**Determination of the pressure that gave H4C9N2O (C2/m) the wanted density**

The objective was a density of 1.914 g/cm³ (tolerance 0.020 g/cm³) for H4C9N2O (C2/m), adjusted through the pressure. Runs were done in VASP with HSE06+D3. Runs were possible only at 0, 2, 4 and 6 GPa.

The search started at 0 GPa, which gave 1.644 g/cm³. The last result was too low. The next setting, 2 GPa, was chosen on the side indicated by the fact that pressure raises the density. It gave 1.809 g/cm³. A straight line through the last two runs reached the target at about 3.3 GPa. The nearest available setting was 4 GPa, which gave 1.917 g/cm³. The tolerance was met, and the search ended here.